Finding the biaxial strain in the (0001) plane that sets the mean nearest-neighbour distance of Mo2Se3S (P-6m2)

At which biaxial strain in the (0001) plane does the mean nearest-neighbour distance of Mo2Se3S (P-6m2) reach 2.484 Å, within 0.001 Å? We answer this with MACE-MPA-0+D3(BJ) calculations in MACE. The available settings are -1.5, -1, -0.5 and 0 %. No other settings can be run.

We start at 0 %. The result is 2.492 Å. The current value is too high, and stretching a crystal usually moves its atoms apart. We therefore try -1 % and get 2.487 Å. A straight line through the last two points gives about -1.60 %. The nearest available setting is -1.5 %. It yields 2.484 Å. This lies within the tolerance of the target. The search took three runs.